### Search over strain along [0001] under uniaxial stress for a set volume per atom of AlIn6Sb7 (R3m)

The question is which strain along [0001] under uniaxial stress brings the volume per atom of AlIn6Sb7 (R3m) to 33.37 Å³, within 0.03 Å³. Calculations with PBEsol+D3 in SIESTA answer it. The set of possible settings is limited to -2, -1, 0, +1 and +2 %.

The first run, at 0 %, gives 33.69 Å³. The value so far is too high. It is known that stretching a crystal usually gives it more volume. This points to −2 %. The run there gave 33.35 Å³. The value falls inside the tolerance. The search took two runs in all. Exactly 33.37 Å³ corresponds to about −1.88 %, by interpolation between runs.